### Crystals of space group Pm screened for a given density

A density of 7.8 g/cm³, within 0.3 g/cm³, is looked for among 12 crystals of space group Pm. Candidates are calculated singly with PBE in the unnamed code.

The mean atomic mass is already known for each candidate and is listed below.

| candidate | mean atomic mass (u) |
|---|---|
| Ni3PdSi4 | 49 |
| KNaH2SeS | 29 |
| Ni3PtSiGe3 | 77 |
| ZnAl6SiN8 | 23 |
| AlGa2InPN3 | 44 |
| Fe3NiSb7As | 96 |
| SrEuO2 | 68 |
| CoPt3Si3Ge | 100 |
| In4SeS3 | 79 |
| Fe5Ni3B4 | 42 |
| Si7Ge | 34 |
| Cs7K5In2As6 | 90 |

For crystals of space group Pm, earlier results indicate that the density is mostly higher when the mean atomic mass is higher. This trend was applied when selecting candidates. The first candidate is In4SeS3, for which 4.9 g/cm³ is obtained. Since the value is too low, a higher mean atomic mass is looked for. Fe3NiSb7As (96 u) is chosen and gives 8.0 g/cm³. This crystal is therefore the one that was sought, and the search ends after two runs.